Picking out a crystal of wanted formation energy from crystals that contain manganese

We search 14 crystals that contain manganese for one with a formation energy of -1.277 eV/atom, within 0.080 eV/atom, computing candidates one by one with PBEsol in Quantum ESPRESSO 7.5. For each candidate, the mean nearest-neighbour distance from earlier calculations is as follows.

| candidate | mean nearest-neighbour distance (Å) |
|---|---|
| Mn2SiSn (P-6m2) | 2.4857 |
| Mn3Hg2O8 (C2/m) | 1.9299 |
| MnCdTe2 (Cm) | 2.7083 |
| Na6MnCl8 (Fm-3m) | 2.6656 |
| MnFeNiPt (P4mm) | 2.5266 |
| MnCdSeS (Cm) | 2.4603 |
| Na2MnO2 (P-3m1) | 2.1846 |
| Cs2MnH5F (I4mm) | 1.9719 |
| TiVMnFe (P4mm) | 2.4699 |
| LiMnPO4 (P-42c) | 1.6866 |
| Mn3Co3Ni2N2 (P-4m2) | 1.9880 |
| MnAlFeAs (P2_1) | 2.3494 |
| Mn4S5O3 (Pm) | 2.0532 |
| Li2MnF6 (P-31m) | 1.8614 |

For crystals that contain manganese, earlier results mostly pair a larger mean nearest-neighbour distance with a higher formation energy. Candidates are picked with this in mind.

First up is MnCdSeS: -0.450 eV/atom. Too high. Moving to a smaller mean nearest-neighbour distance, we try Na2MnO2 (2.1846 Å) and get -1.281 eV/atom. That matches the target of -1.277 eV/atom, and the search among crystals stops here.